Dependence of the lattice parameter c of Zr2HfNbO8 (P-4m2) on the pressure

To find the pressure for which the lattice parameter c of Zr2HfNbO8 (P-4m2) is 10.16 Å (within 0.01 Å), I ran a series of PET-MAD-S 1.6 calculations in UPET 0.3.1. Only 0, 4, 8 and 12 GPa can be used as settings.

A first run at 12 GPa results in 10.08 Å. At this point the result was too low. It is known that pressure usually shortens the lattice parameters, so the next run used 4 GPa and gave 10.24 Å. A linear estimate from the last two points gives about 8.0 GPa, so I chose the nearest available setting, 8 GPa. This yields 10.16 Å. That is close enough to the target of 10.16 Å, and no further runs were needed.

I summarize every run from this section in the following table, in the order in which it was made.

| pressure (GPa) | c (Å) |
|---|---|
| 12 | 10.08 |
| 4 | 10.24 |
| 8 | 10.16 |